Screening of crystals of three elements for a given volume per atom

We screen 12 crystals of three elements for a volume per atom of 23.21 Å³, with a tolerance of 0.70 Å³. Each calculation uses PET-MAD-S 1.6 in UPET and treats a single candidate. The following table gives the known mean atomic mass for all candidates.

```
candidate	mean atomic mass (u)
Si3Ge2C7 (Cm)	26.13
CaHfTe3 (Pnma)	120.27
ZnPbTe2 (R-3m)	131.94
Ag2BrCl (Fd-3m)	82.77
Mg3ZnSe4 (R-3m)	56.77
CsNa3Se6 (Cm)	67.57
Pt4Si3Ge3 (P-6m2)	108.25
FeCu3Si4 (R3)	44.85
VW2N3 (Amm2)	76.77
Zr3HfC4 (Cmmm)	62.53
ZrTiH2 (Pm)	35.28
Li2ZnAl (Heusler)	26.56
```

In earlier results for crystals of three elements, a higher mean atomic mass usually accompanies a larger volume per atom. Candidates are chosen with this in mind.

The search begins with Si3Ge2C7. Its volume per atom is 11.45 Å³. The value lies below the target, so we move to a higher mean atomic mass. Ag2BrCl has 82.77 u and gives 22.81 Å³. With this result inside the tolerance, the search identifies this crystal and stops.